For Ge3SnO8 (P2), which strain along [001] under uniaxial stress brings the minimum direct gap to 3.171 eV, give or take 0.020 eV? We find out by running HSE06@PBE in GPAW 26.7.0. The structures used here had already been relaxed with PBEsol. In this set of calculations, runs are possible at -2, -1, 0, +1 and +2 % and nowhere in between.

Starting at +1 %, we obtain 3.275 eV. The value is too high, and one run alone does not show the direction, so we add a run at +2 %. Result: 3.176 eV. This is within the tolerance, and no further runs are needed.